The aim was to find the share of C replaced by Ge that brings the mean nearest-neighbour distance of SiC (wurtzite) to 2.2362 Å, within 0.0300 Å. I calculated it with PBE in VASP 6.6.1. The answer has to come from runs at 0, 25, 50, 75 and 100 %, as I cannot run at any other setting.

At 0 %, the first run gives 1.8929 Å. The first run was at an extreme setting and gave a value that was too low. Only settings on one side of it remain, so I continued with 25 %, which gives 1.9589 Å. Since the step went the right way but stopped short, I continued to 75 %, which gives 2.2258 Å. The result meets the target of 2.2362 Å within the tolerance, so the search ends after three runs.

All runs are collected in the following table in the order in which they were carried out.

| share replaced (%) | mean nearest-neighbour distance (Å) |
|---|---|
| 0 | 1.8929 |
| 25 | 1.9589 |
| 75 | 2.2258 |